For NbN (NiAs type), the aim is a minimum optical phonon frequency of 158.90 cm⁻¹, within 0.80 cm⁻¹, by adjusting the biaxial strain in the (0001) plane. Each run is calculated with PBE in SIESTA. No settings other than -1, -0.5, 0, +0.5 and +1 % were accessible to the calculations.

The initial run at 0 % yields 167.09 cm⁻¹.

This is too high, and a single run does not show which way to go, so a second run is made at +0.5 %. It gives 159.38 cm⁻¹.

This lies within the tolerance, and the search ends after two runs.